### Finding a target volume per atom among crystals that contain zinc

Among 10 crystals that contain zinc, we want one whose volume per atom is 28.220 Å³, within 0.700 Å³. The volume per atom comes from PBEsol calculations in GPAW, one crystal at a time.

Each candidate has a known mean atomic mass. You find it in the following table.

\begin{tabular}{lr}
\hline
candidate & mean atomic mass (u) \\
\hline
VZn2Ge (P4/mmm) & 63.6 \\
TiZn2GeO6 (R3) & 34.7 \\
Mn3Zn2Au (Cmmm) & 82.1 \\
Zn2Cd2Te3S (Cm) & 96.3 \\
ZnCu (R-3m) & 64.5 \\
Zn3CdHgTe5 (Cc) & 114.7 \\
MgZnSi2O6 (R3) & 24.2 \\
ZnCu2SiTe4 (Aem2) & 91.4 \\
Zn2TeS (P-4m2) & 72.6 \\
Zn4TeSeS2 (P-4m2) & 66.5 \\
\hline
\end{tabular}

We use a trend from earlier results. In crystals that contain zinc, a higher mean atomic mass usually comes with a larger volume per atom. Candidate 1 is Zn3CdHgTe5. We get a volume per atom of 30.160 Å³. This is too high. So we pick a crystal with a lower mean atomic mass: Zn2Cd2Te3S, with 96.3 u. It gives 28.243 Å³. This value is close enough to 28.220 Å³. We have found our crystal.